The task is to find the pressure at which the density of Sn (I4_1/amd) reaches 7.355 g/cm³, within 0.020 g/cm³, using MACE-MPA-0 calculations in MACE. Runs are possible at 0, 1, 2 and 3 GPa only, so the answer has to be one of these settings.

Starting at 0 GPa, the calculation gives 6.932 g/cm³.

The value so far is too low. Since pressure raises the density, the next setting is 2 GPa, which gives 7.216 g/cm³.

The last two runs, joined by a straight line, point to about 3.0 GPa. The run is made at 3 GPa, the nearest available setting, with a result of 7.343 g/cm³.

With this value inside the tolerance, the search stops after three runs.

The table that follows gives every run in the sequence in which it was carried out.

| pressure (GPa) | density (g/cm³) |
|---|---|
| 0 | 6.932 |
| 2 | 7.216 |
| 3 | 7.343 |